Locating the biaxial strain in the (100) plane at which Si5Ge3C4 (Pm) reaches a target volume per atom

Si5Ge3C4 (Pm): the biaxial strain in the (100) plane is sought at which the volume per atom equals 13.61 Å³ within 0.04 Å³. Runs use r2SCAN in VASP. Runs are available only at -2.4, -1.2, 0, +1.2 and +2.4 %.

The search begins at -2.4 %, with a result of 13.23 Å³. The result so far is too low, and stretching a crystal usually gives it more volume. This points to -1.2 %, which gives 13.41 Å³.

A straight line through the last two runs reaches the target at about +0.1 %. The nearest available setting, 0 %, gives 13.61 Å³. The result lies within tolerance. Total: three runs.